I looked for the strain along [001] under uniaxial stress that brings the transverse strain of Co3S4 (Fd-3m) to 0.32 %, within 0.05 %, using MACE-MPA-0 in MACE. For reference, the setup only allows runs at -1.5, -0.75, +0.75 and +1.5 %.

At +0.75 %, the first calculation comes out at −0.21 %. As the value is too low and a crystal that is stretched in one direction usually shrinks across it, the search shifts to −0.75 %. That run gave 0.22 %. That was a step in the right direction but too small. At −1.5 %, further on, the result is 0.45 %. That's where the search stops, with no setting inside the tolerance. The target, 0.32 %, lies between what −1.5 % and −0.75 % give, and those two are neighbours. −0.75 % is the closer of the pair at 0.22 %, and linear interpolation puts the crossing near −1.08 %.